The question is which of 9 crystals of three elements has a longitudinal speed of sound of 5.0 km/s, within 0.1 km/s. The longitudinal speed of sound is calculated with PET-MAD-S 1.6 in UPET, one candidate at a time. The following table lists the candidates with their previously known mean atomic masses.

| candidate | structure | mean atomic mass (u) |
|---|---|---|
| Si2Ge9C5 | Pm | 48.1 |
| Ge4TeS3 | Pm-3m | 64.3 |
| TaNb3N4 | Pmm2 | 64.5 |
| Hg4SeS3 | P-43m | 122.2 |
| Ge7Te6Se | R3 | 96.6 |
| Mg6Te5Se | Cm | 71.9 |
| Lu4Sb3P | Pm-3m | 137.0 |
| ZnAl3Ga4 | Cm | 53.2 |
| YMgAg | P6_3/mmc | 73.7 |

Among crystals of three elements, a higher mean atomic mass has in earlier results mostly gone with a lower longitudinal speed of sound, which served as a guide in choosing the next candidate. The search begins with Hg4SeS3, which gives 3.0 km/s. This is too low, so a crystal with a lower mean atomic mass is taken next: Mg6Te5Se, with a mean atomic mass of 71.9 u. It gives 3.9 km/s. Too low a value calls for a lower mean atomic mass, so Si2Ge9C5, with 48.1 u, follows and gives 5.0 km/s. Its result meets the target of 5.0 km/s within the tolerance, which identifies it as the crystal sought.